**Finding the pressure that gives Na (bcc) the wanted density**

The question is at which pressure the density of Na (bcc) reaches 1.421 g/cm³, within 0.030 g/cm³. I answer it with PBEsol calculations in Quantum ESPRESSO. Only the following settings can be run: 0, 2, 4, 6 and 8 GPa.

My first setting was 2 GPa, which gives 1.258 g/cm³.

The value so far is too low. Since pressure raises the density, I moved to 4 GPa, which gave 1.409 g/cm³. This value is acceptable, and I stopped the search.